Locating the strain along [110] under uniaxial stress at which SiO2 (rutile) reaches a set volume per atom

The aim is to find the strain along [110] under uniaxial stress at which SiO2 (rutile) has a volume per atom of 7.853 Å³, to within 0.010 Å³. Calculations use PET-MAD-S 1.6 in UPET. Runs are possible only at -2, -1, 0, +1 and +2 %, so the answer is limited to these settings.

The search begins at -1 %, which gives 7.729 Å³.

The value so far is too low. Since stretching a crystal usually gives it more volume, the next run moves to 0 %. It gives 7.792 Å³.

The straight line through the last two results meets the target at roughly +1.0 %. Running at the nearest setting, +1 %, gives 7.858 Å³.

The result is close enough to 7.853 Å³, and no further runs are needed.